Target: a strain normal to the plane of −0.77 % for TaNbRu6 (P4/mmm), within 0.20 %. The setting varied is biaxial strain in the (100) plane, and the strain normal to the plane is calculated with PBEsol using VASP. Runs are available only at -1.5, -0.75, +0.75 and +1.5 %.

Starting at −1.5 % yields 1.63 %.

So far the value is too high, and a crystal that is stretched in a plane usually gets thinner across it. On that basis +0.75 % is next. Outcome: −0.89 %. The result meets the target (−0.77 %) within tolerance. Search complete.